## ScAlInN3 (P3m1): matching a target transverse strain by adjusting the strain along [0001] under uniaxial stress

For ScAlInN3 (P3m1), we look for the strain along [0001] under uniaxial stress at which the transverse strain comes to -0.4 % within 0.1 %. All runs use SevenNet-l3i5 and are done in SevenNet. Runs can be done at -2.4, -1.2, +1.2 and +2.4 %, but not at any setting in between or beyond.

The first run, at -2.4 %, gives 0.8 %. So far the value is too high. Since a crystal that is stretched in one direction usually shrinks across it, the next setting to try is -1.2 %, which gives 0.4 %. A linear estimate from the last two runs points to about +1.2 %. We use +1.2 %, the nearest setting we can run, and obtain -0.4 %. That falls close enough to -0.4 %, and the search is done.

All runs from this study are collected in the following table, from first to last.

| strain (%) | transverse strain (%) |
|---|---|
| -2.4 | 0.8 |
| -1.2 | 0.4 |
| 1.2 | -0.4 |